# Screening crystals that contain sodium for a crystal with a given minimum direct gap

The question here is which of 12 crystals that contain sodium has a minimum direct gap of 1.1 eV, within 0.1 eV. The minimum direct gap is calculated with PBEsol in VASP, one candidate at a time.

Earlier calculations provide the volume per atom of each candidate, and we list these values here.

| candidate | structure | volume per atom (Å³) |
|---|---|---|
| NaGaSe2 | R-3m | 21.374 |
| Cs5NaSe3 | P-62m | 44.112 |
| NaCu2Br3 | Cmcm | 25.118 |
| NaLaZr2O6 | I-42m | 13.388 |
| Na3AsS3 | R3c | 21.609 |
| KNaSe | half-Heusler | 31.729 |
| NaAg2SbTe4 | I-42m | 34.299 |
| KNaTaNbO6 | Pmmm | 12.486 |
| NaN3 | C2/m | 14.441 |
| Na6InAuS4 | R-3 | 24.627 |
| K3NaTe2O6 | P-3 | 18.094 |
| BaNa2S2 | P-3m1 | 26.354 |

Earlier results for crystals that contain sodium show that those with a larger volume per atom mostly have a smaller minimum direct gap. This guides the choice of the next candidate. Starting with NaLaZr2O6, we obtain 3.8 eV. This is too high, so we turn to a crystal with a larger volume per atom: KNaSe, with 31.729 Å³. It gives 2.1 eV. Following a straight line through the previous two results leads to a volume per atom of about 42.518 Å³, so the next candidate is Cs5NaSe3, at 44.112 Å³. It gives 1.2 eV. This crystal is the one we were looking for, found after three runs.